The biaxial strain in the (001) plane that brings TaNO (C2/m) to the wanted mean nearest-neighbour distance

The task is to find the biaxial strain in the (001) plane at which TaNO (C2/m) has a mean nearest-neighbour distance of 1.9560 Å, within 0.0010 Å. I use PET-OMAD-S calculations in UPET for it. Keep in mind that the setup allows 0, +1, +2 and +3 % and nothing else.

Starting at 0 %, I get a value of 1.9478 Å. The value so far is too low. Since stretching a crystal usually moves its atoms apart, I move to +2 %, which gives 1.9645 Å. Drawing a straight line through the last two results, I expect the target near +1.0 %. I run the nearest available setting, +1 %, and get 1.9560 Å. It falls within the tolerance, which ends the search after three runs.